This search goes through 8 films that contain aluminium looking for an electron affinity of 4.07 eV, within 0.05 eV. We run revPBE+D3(BJ) in CP2K on one candidate at a time. All geometries come from an earlier relaxation with PBE. Earlier calculations already give the band gap of each candidate, listed below.

```
candidate	crystal structure	film	band gap (eV)
AlGaInP3(010)	Cm	8.0 Å	1.527
AlGaO3(11-20)	R-3	9.9 Å	2.218
Al2AsP(11-20)	R3m	6.0 Å	0.363
AlH3(11-20)	R-3c	4.5 Å	3.087
AlB3N4(11-20)	P3m1	5.4 Å	2.471
InAlN2(11-20)	P3m1	10.0 Å	1.059
Al2GaIn2P5(11-20)	R3m	8.0 Å	1.509
GaAlN2(100)	Pmn2_1	4.8 Å	1.628
```

Previous calculations on films that contain aluminium show a pattern: where the band gap is larger, the electron affinity is mostly smaller. This steers our choice.

Starting with InAlN2(11-20), we get an electron affinity of 4.15 eV. The result is above the target, so the next pick has a larger band gap. That is Al2GaIn2P5(11-20), with 1.509 eV, and it gives 4.06 eV. This is the one we were looking for, found after two runs.